### Tuning the mean nearest-neighbour distance of SrW2O6 (C2/m) by varying the thickness of a film with (010) faces

The aim was a mean nearest-neighbour distance of 1.941 Å for SrW2O6 (C2/m), within 0.003 Å, by varying the thickness of a film with (010) faces. Calculations used r2SCAN in the unnamed plane-wave code. Only 4.4, 8.8, 13.2 and 17.6 Å are available as settings for the runs.

At 4.4 Å, the result is 1.885 Å.
The first run, at one end of the range of settings, gave a value below the target. All remaining settings lay on one side of it. We therefore ran 8.8 Å next, which gave 1.917 Å.
The target was not yet reached, so we went on to 13.2 Å. It gives 1.933 Å.
The step was in the right direction but too short. A run at 17.6 Å gives 1.941 Å.
At 17.6 Å, the value of 1.941 Å meets the target of 1.941 Å.